Target lattice parameter a for Al4GeC2 (R3m): search over pressure

The search looks for the pressure that brings the lattice parameter a of Al4GeC2 (R3m) to 3.156 Å within 0.003 Å, using LDA calculations in CP2K. Calculations can be run at 0, 2, 4 and 8 GPa and at no other settings.

At 0 GPa, the first calculation gives 3.172 Å.
It is known that pressure usually shortens the lattice parameters. As the value so far is too high, 2 GPa is chosen next and yields 3.155 Å.
The result lies within the tolerance of the target, and the search stops after two runs.